Determination of the share of S replaced by I at which CdZnS2 (P3m1) attains a prescribed maximum gap near the Fermi level

This problem asks for the share of S replaced by I that brings the maximum gap near the Fermi level of CdZnS2 (P3m1) to 0.817 eV, within 0.020 eV. Each run is a PBEsol calculation in Quantum ESPRESSO. Runs are possible at 0, 5.56, 12.5 and 25 %, and at no intermediate or other setting.

Starting at 0 %, the calculation gives 1.294 eV. The first run, at the extreme setting, gave a value that was too high, which leaves only one direction open. The run at 12.5 % comes next and yields 1.095 eV.

Taking the last two runs and assuming a straight line, the target is expected near 30.0 %. The nearest possible setting is 25 %, and it gives 0.816 eV. The target is thus met within the tolerance, and the search concludes after three runs.

For reference, all runs are collected in the following table in the sequence in which they were made.

```
share replaced (%)	max. gap near the Fermi level (eV)
0	1.294
12.5	1.095
25	0.816
```